Using SevenNet-0 in SevenNet 0.13.0, we calculate the volume per atom of 14 crystals of four elements one by one until one reaches 25.15 Å³ within 0.60 Å³.

The mean atomic mass of each candidate is already known:

\begin{tabular}{lrr}
\hline
candidate & structure & mean atomic mass (u) \\
\hline
TaVSi2As2 & P4mm & 72.98 \\
Ti2Ni2SiGe & Pmn2\_1 & 52.31 \\
CdSn2Pb3S6 & Cmmm & 96.98 \\
TaInSe2S2 & P2\_1/c & 86.31 \\
CaLi2SiO4 & I-42m & 18.25 \\
MnCr4FeS8 & F-43m & 41.09 \\
CaTiBePb2 & P4/nmm & 102.27 \\
VW3Si7Ge & Imm2 & 72.64 \\
ZrTiSiGe & Pm & 59.95 \\
Al2In2BiAs3 & R3m & 89.67 \\
FeCoNiRe & Pmmm & 89.92 \\
YSc2InO6 & R32 & 38.96 \\
TaInSi2O8 & I-4m2 & 39.99 \\
TiPdRu2Si2 & P-6m2 & 68.77 \\
\hline
\end{tabular}

For crystals of four elements, earlier results link a higher mean atomic mass mostly to a larger volume per atom. The next candidate is chosen accordingly.

MnCr4FeS8 comes first and gives 17.90 Å³.

This is too low, so next is a crystal with a higher mean atomic mass: VW3Si7Ge, with 72.64 u. It gives 13.71 Å³.

The result for VW3Si7Ge runs against the rule of thumb, showing that mean atomic mass is not the only factor. We continue. Since the value is too low, we pick CdSn2Pb3S6, whose mean atomic mass is higher at 96.98 u. The result is 25.37 Å³.

With the target, 25.15 Å³, met, this is the crystal sought. The search ends after three runs.